### Finding the biaxial strain in the (111) plane that gives C (diamond) a target density

At which biaxial strain in the (111) plane does the density of C (diamond) reach 3.45 g/cm³, within 0.02 g/cm³? We answer this with LDA calculations in GPAW 26.7.0. Only -2.4, -1.2, 0, +1.2 and +2.4 % can be chosen as settings for a run.

The starting run at 0 % comes out at 3.62 g/cm³. So far the result is too high. We know that stretching a crystal usually lowers its density, and this tells us which side to move to. The next setting is +1.2 %, and it gives 3.54 g/cm³. Drawing a straight line through the last two points, we expect the target at about +2.5 %. At +2.4 %, the nearest setting we can use, the result is 3.46 g/cm³. Since this lies within the tolerance, we stop here.